The question was which strain along [110] under uniaxial stress gave ScF3 (ReO3 type) a minimum direct gap of 11.615 eV, within 0.010 eV. It was answered with calculations using G0W0@LDA in ABINIT 10.8.3. These calculations started from structures that had already been relaxed with PBEsol. Runs were possible only at the following settings: -3, -2, -1 and 0 %.

A first calculation was made at -2 %. The result was 11.653 eV.

Being too high, the first result alone did not indicate which way to move. A second run at -1 % gave 11.654 eV.

The last step had gone the wrong way, so the next run was made at -3 %, on the other side. It gave 11.595 eV.

Between the neighbouring settings -3 % and -2 % the result crossed the target of 11.615 eV, but neither setting gave a value within the tolerance, so no setting was found. The closest was -3 % at 11.595 eV. On a straight line between the two results, the target was reached at about -2.7 %.